**Finding the pressure that gives Si3Ge2SnC2 (Pm) a chosen lattice parameter c**

We want the lattice parameter c of Si3Ge2SnC2 (Pm) to come to 7.905 Å, give or take 0.010 Å, by changing the pressure. Each run is a calculation with PET-OMAD-S in UPET 0.3.1. Only the following settings are available for runs: 0, 5, 10, 15 and 20 GPa.

At 0 GPa, the starting point, the result is 8.099 Å. At this stage the value is too high. Physics helps with the next step: pressure usually shortens the lattice parameters. We therefore choose 10 GPa, which gives 7.934 Å. The change was in the right direction but too small. Going further, to 20 GPa, we find 7.837 Å. Drawing a straight line through the last two results, we expect the target near 13.0 GPa. We run at 15 GPa, the closest setting available, and obtain 7.879 Å. We are left with two neighbouring settings, 10 GPa and 15 GPa, whose results bracket the target of 7.905 Å without either falling within the tolerance. The closer result belongs to 15 GPa: 7.879 Å. A straight line through both results meets the target at about 12.6 GPa.